Calculations with PET-OMAD-S+D3(BJ) in UPET 0.3.1 are used to search 13 crystals that contain scandium. The target is a density of 4.000 g/cm³, with a tolerance of 0.100 g/cm³. One candidate is calculated at a time.

The table gives the mean atomic mass of each candidate. These values are known in advance.

| candidate | structure | mean atomic mass (u) |
|---|---|---|
| YSc2AlN4 | Cmmm | 33 |
| ScInN2 | I4_1/amd | 47 |
| ScAl2GaB2N6 | Cm | 23 |
| ScAlO3 | R32 | 24 |
| ScGa2In3N6 | C2/m | 51 |
| Sc3InN4 | C2/m | 38 |
| YSc2Al2N5 | Cm | 30 |
| Y2Sc4InN7 | I4mm | 41 |
| ScAlGa2O6 | P1 | 31 |
| Y4ScInN6 | Cm | 50 |
| Sc2TaVO8 | I-4 | 37 |
| ScGaP2 | P3m1 | 44 |
| ScGaIn2N4 | R3m | 50 |

The choice is guided by a trend. For crystals that contain scandium, those with a higher mean atomic mass mostly show a higher density.

1. The starting candidate is Sc3InN4. The value obtained is 5.660 g/cm³.
2. The value is too high. A lower mean atomic mass is called for, so ScAlO3 comes next (24 u). The result is 4.034 g/cm³.

This is the crystal we were looking for.